The task is to find the biaxial strain in the (001) plane at which MnFe4Co3 (Cmm2) has a density of 8.26 g/cm³, within 0.02 g/cm³. The runs use MACE-MPA-0 in MACE 0.3.16. The set of possible settings is fixed. It consists of -1.5, -0.75, 0, +0.75 and +1.5 %.

The first run is at 0 %. It gives 8.17 g/cm³.

Because stretching a crystal usually lowers its density and the current value is too low, the next setting to try is −0.75 %. This yields 8.25 g/cm³. That meets the tolerance, and the search stops after two runs.